**Crystals of four elements: looking for a given effective hole mass**

We are looking for a crystal among 13 crystals of four elements whose effective hole mass is 0.556 mₑ, give or take 0.070 mₑ. Each candidate is calculated separately with MS2 in VASP 6.6.1. The crystal structures had been relaxed with PBEsol before these calculations.

We start from the band gap of each candidate, which earlier calculations provide. The table shows the values.

| candidate | structure | band gap (eV) |
|---|---|---|
| LaGa2BiO6 | P-3m1 | 2.311 |
| LiIn2CuSe4 | I-4 | 0.754 |
| HfSi2GeO8 | I-4m2 | 1.918 |
| HfZn2SiO6 | R3 | 3.720 |
| Rb2YTe2F | Cmmm | 1.081 |
| MgAg2SiTe4 | I-4 | 1.249 |
| Y2Sc2InN5 | P1 | 1.041 |
| Na2Ag2TeSe | P4mm | 0.427 |
| SiSnPb2O6 | R-3 | 1.770 |
| Na2Ag2TeSe | P4/nmm | 0.409 |
| Sc2AlGaO6 | R3 | 4.883 |
| Li2NbBiO6 | R-3 | 1.673 |
| NaIn2AgS4 | C2/m | 1.338 |

Within crystals of four elements, earlier results link the two properties. Crystals with a larger band gap mostly have a larger effective hole mass, and we pick the next candidate with this in mind.

First we calculate Na2Ag2TeSe (P4/nmm) and get 0.207 mₑ.

To bring the result up, we choose Y2Sc2InN5, whose band gap of 1.041 eV is larger. Its result is 0.594 mₑ.

This is the crystal we were looking for, so the search stops here.